Aim of this series: the biaxial strain in the (001) plane giving Pt4Si3Ge (Pm) a volume per atom of 15.44 Å³ within 0.05 Å³, found from runs with r2SCAN in VASP. The runs were limited to -3, -1.5, 0, +1.5 and +3 %. No other settings were possible.

The series began at -3 %, with a result of 14.98 Å³. Result too low. Because stretching a crystal usually gives it more volume, the search moved to -1.5 %, which returned 15.20 Å³. A linear estimate placed the target at about +0.1 %. The run was made at 0 % instead, as the nearest possible setting, and gave 15.44 Å³. That met the target within the tolerance. The search was closed after three runs.